### Finding the share of As replaced by Si that gives Ga3AlAs4 (Amm2) a set lattice parameter a

The question is which share of As replaced by Si brings the lattice parameter a of Ga3AlAs4 (Amm2) to 4.0109 Å, within 0.0007 Å. Each run uses PET-MAD-S 1.6 in UPET. Runs can be made at 0, 6.25, 12.5 and 25 % and at no other settings.

At 6.25 %, the result is 4.0089 Å. This is below the target. To find the direction, a second run follows at 25 %, giving 3.9679 Å.

Wrong direction. The next run, at 0 % on the other side, gives 4.0122 Å. The search ends without a match. The target of 4.0109 Å falls between the results for 0 % and 6.25 %, both outside tolerance. 0 % comes closest with 4.0122 Å, and linear interpolation puts the target at about 2.5 %.